**Tuning the strain normal to the plane of GaInSbP (Pmm2) by biaxial strain in the (100) plane**

Goal: a strain normal to the plane of 1.7 % (within 0.1 %) for GaInSbP (Pmm2), reached by changing the biaxial strain in the (100) plane. Calculations were done with PBE in VASP 6.6.1. Runs were only possible at -2.4, -1.2, +1.2 and +2.4 %.

A first run was made at +2.4 % and gave -1.3 %. Because a crystal that is stretched in a plane usually gets thinner across it and the last result was too low, the next setting followed directly: -1.2 %. Its run gave 0.8 %. A straight line through the last two runs reached the target at about -2.7 %. The nearest available setting was -2.4 %, which gave 1.6 %. This was within the tolerance, so the search ended after three runs.